Among 9 crystals that contain indium, the aim was to find one with a maximum zone-centre phonon frequency without LO shift of 354.45 cm⁻¹, within 4.00 cm⁻¹. Each candidate was calculated separately with N12 in VASP 6.6.1.

Earlier calculations had given the volume per atom for each candidate, as shown in the following table.

| candidate | volume per atom (Å³) |
|---|---|
| LiIn3P2Te2 (P-4m2) | 28.349 |
| NaIn3P2Te2 (P-4m2) | 30.677 |
| In3AgP2Te2 (P-4m2) | 28.870 |
| InAs (zinc blende) | 28.112 |
| KIn3P2Te2 (P-4m2) | 32.813 |
| InNiCuPd (Pmmm) | 14.103 |
| InCuSe2 (P3m1) | 24.413 |
| InCuSe2 (I-42d) | 24.325 |
| In3AuP2Te2 (P-4m2) | 28.743 |

Earlier results for crystals that contain indium showed that those with a larger volume per atom mostly had a higher maximum zone-centre phonon frequency without LO shift, and this was used to guide the choice of candidates. I started with InNiCuPd, which gave 218.90 cm⁻¹. Because the result was too low, the search turned to a larger volume per atom. LiIn3P2Te2, with a volume per atom of 28.349 Å³, gave 355.34 cm⁻¹. This matched the target of 354.45 cm⁻¹, and the search was stopped.